# Screening crystals of space group P6_3/mmc for a set elastic constant C44

This search runs through 11 crystals of space group P6_3/mmc, one SevenNet-0 calculation in SevenNet 0.13.0 at a time, until an elastic constant C44 of 22.9 GPa, within 2.0 GPa, turns up.

Earlier work has calculated the volume per atom for all candidates. The table lists them.

| candidate | volume per atom (Å³) |
|---|---|
| BaCuO3 | 14.104 |
| TiMo2N | 13.136 |
| AlAuS2 | 20.114 |
| LaNbGe3 | 21.036 |
| Ag2AuSn3 | 23.797 |
| Pb3BPO3 | 18.599 |
| TiW3C2 | 12.779 |
| Zr2SeC | 16.702 |
| Ti3Al3C5 | 10.833 |
| Zr2TeC | 18.485 |
| In3Co | 24.201 |

The search draws on a trend in earlier results for crystals of space group P6_3/mmc. Those with a larger volume per atom mostly show a lower elastic constant C44.

The search starts with BaCuO3. Its elastic constant C44 is 5.7 GPa. That is too low, so we pick a crystal with a smaller volume per atom: TiW3C2, with 12.779 Å³. It gives 21.9 GPa. This crystal fits the target, and the search finishes after two runs.